Screening films with (010) faces that contain oxygen for a target electron affinity

The aim is to find which of 11 films with (010) faces that contain oxygen has an electron affinity of 3.691 eV, within 0.200 eV. The electron affinity is calculated with PBE in CP2K 2026.2, one candidate at a time. Before the calculations, each structure was relaxed with r2SCAN. Each candidate's band gap, as obtained in earlier calculations, is given in the table.

| candidate | crystal structure | film | band gap (eV) |
|---|---|---|---|
| Zr2HfTiO8(010) | Cmmm | 10.3 Å | 1.55 |
| ZrGeO4(010) | Cmmm | 13.4 Å | 1.17 |
| Li3Al2GaO6(010) | C2/m | 12.8 Å | 3.51 |
| LaLuO3(010) | P2_1/m | 5.6 Å | 2.33 |
| ZrO2(010) | P2_1/c | 7.8 Å | 2.14 |
| YNbO4(010) | Imm2 | 13.2 Å | 3.75 |
| NbVO5(010) | Cm | 5.5 Å | 1.83 |
| PbSO3(010) | P2_1/m | 8.0 Å | 2.58 |
| ZrHfO4(010) | Pmmn | 7.1 Å | 3.53 |
| Ta2O5(010) | Cmmm | 6.5 Å | 1.93 |
| NbAlO4(010) | Pbcn | 16.9 Å | 2.64 |

The choice is guided by earlier results for films with (010) faces that contain oxygen: where the band gap is larger, the electron affinity is mostly smaller. The search begins with Zr2HfTiO8(010), at 5.341 eV. The value is above the target. A candidate with a larger band gap, PbSO3(010) at 2.58 eV, gives 3.332 eV. By a straight line through the two latest results, the target lies near a band gap of 2.40 eV. LaLuO3(010), at 2.33 eV, is nearest and gives 1.326 eV. The rule of thumb fails for LaLuO3(010), whose result moved away from the target. So the band gap alone does not determine the outcome. The search continues. Since the value falls short of the target, NbVO5(010) follows, with a smaller band gap (1.83 eV) and a result of 4.870 eV. A straight line through the last two results puts the target at a band gap of about 2.00 eV. Of those left, Ta2O5(010) comes nearest (1.93 eV) and gives 3.659 eV. With the target of 3.691 eV met within tolerance, this crystal ends the search. In total, five runs were made.